Out of 17 films that contain niobium, we wanted the one whose density of states near the Fermi level is 0.357 states/eV per atom, give or take 0.030 states/eV per atom. Each candidate was calculated in turn with LDA, using the unnamed code.

We already have the mean nearest-neighbour distance of each candidate from previous calculations. They are:

| candidate | crystal structure | film | mean nearest-neighbour distance (Å) |
|---|---|---|---|
| Ti3Nb3Se2O10(010) | – | 10 Å, Se at the surface | 2.0058 |
| NbMnGe(10-10) | P-62m | 5.5 Å | 2.4842 |
| Ta5Nb2W7(100) | – | 11 Å, Nb at the surface | 2.6764 |
| Ta3Nb2N5(10-10) | – | 7 Å, Nb at the surface | 2.0619 |
| Nb2CN(10-10) | R-3m | 3.6 Å | 2.0478 |
| Nb2MoN3(100) | Cmcm | 13.1 Å | 2.1141 |
| Ti3Nb3S2O10(010) | – | 10 Å, S at the surface | 1.9787 |
| NbWCN(010) | Cm | 8.7 Å | 2.1004 |
| TaNbN2(100) | Imm2 | 8.7 Å | 2.1262 |
| NbSiC2(10-10) | P6_3mc | 11.0 Å | 1.9044 |
| NbN(11-20) | WC type | 10.2 Å | 2.1407 |
| Ti4Nb(10-10) | – | 13 Å, Nb at the surface | 2.6635 |
| TiNbO4(010) | – | 10 Å, O at the surface | 1.9138 |
| Ti2Ta3NbSi6(100) | – | 10 Å, Nb at the surface | 2.5403 |
| TiTaNbC3(11-20) | P3m1 | 6.2 Å | 2.0711 |
| TaNbC2(11-20) | P-6m2 | 9.2 Å | 2.0694 |
| Ta2Nb4C3(110) | C2/m | 11.9 Å | 2.1198 |

Among films that contain niobium, a larger mean nearest-neighbour distance has mostly gone with a higher density of states near the Fermi level in earlier results. I used that to guide the choice.

The first candidate is NbN(11-20), and its density of states near the Fermi level comes out at 0.455 states/eV per atom.

The result is above the target. I therefore moved to a crystal with a smaller mean nearest-neighbour distance, namely Nb2CN(10-10) (2.0478 Å), which gives 0.515 states/eV per atom.

This time the rule of thumb failed: Nb2CN(10-10) ended up further from the target. Clearly there is more to it than the mean nearest-neighbour distance, but the search continues. We need a lower value and therefore a smaller mean nearest-neighbour distance. The next candidate, NbSiC2(10-10) (1.9044 Å), yields 0.348 states/eV per atom.

That is close enough to 0.357 states/eV per atom, so the search stops with this crystal.